For 9 crystals that contain tungsten, the question is which one reaches a maximum zone-centre phonon frequency without LO shift of 345.99 cm⁻¹ within 20.00 cm⁻¹. One candidate after another is calculated with PBE, using the unnamed plane-wave code.

The mean atomic mass is already known for every candidate and is listed below.

| candidate | structure | mean atomic mass (u) |
|---|---|---|
| TaW3 | R-3m | 183.1 |
| Na3WMo2O6 | C2/m | 45.1 |
| WMo | Cmme | 139.9 |
| WMoSe6 | P4mm | 94.2 |
| NbWMo2 | Cmm2 | 117.2 |
| Li6WSnS8 | P-42m | 37.5 |
| HfW3O8 | P2/m | 71.5 |
| WMoSi4 | Cmmm | 65.4 |
| WMo3N4 | C2/m | 66.0 |

Guided by earlier results for crystals that contain tungsten, in which a higher mean atomic mass mostly came with a lower maximum zone-centre phonon frequency without LO shift, the search picks its candidates accordingly.

For the first candidate, NbWMo2, the maximum zone-centre phonon frequency without LO shift comes out as 244.84 cm⁻¹. A lower mean atomic mass is needed after this low result, and WMoSe6, at 94.2 u, is calculated next, giving 354.42 cm⁻¹. This crystal is therefore the one sought, and the search ends.